At which biaxial strain in its plane does the film height of TiSnSe4 (single layer) reach 3.126 Å, within 0.005 Å? Calculations with PBE in VASP answer this. Calculations are available only at the following settings: -1.5, -0.75, 0, +0.75 and +1.5 %.

Starting at 0 %, the run gives 3.163 Å. Since the result is too high and one run cannot tell the direction, a second run follows at -1.5 %. It gives 3.211 Å. From the last two runs, a linear estimate gives about +1.16 %. The closest available setting, +1.5 %, yields 3.115 Å. The runs at 0 % and +1.5 % lie on either side of the target. At +0.75 %, in between, we obtain 3.139 Å. No available setting reaches the tolerance. The results for +0.75 % and +1.5 %, which are neighbours, lie on either side of the target of 3.126 Å. Choosing the closer one gives +1.5 % with 3.115 Å. On a straight line between them the target lies at about +1.16 %.

For reference, the runs are repeated below in the sequence in which they were performed.

| strain (%) | height (Å) |
|---|---|
| 0 | 3.163 |
| -1.5 | 3.211 |
| 1.5 | 3.115 |
| 0.75 | 3.139 |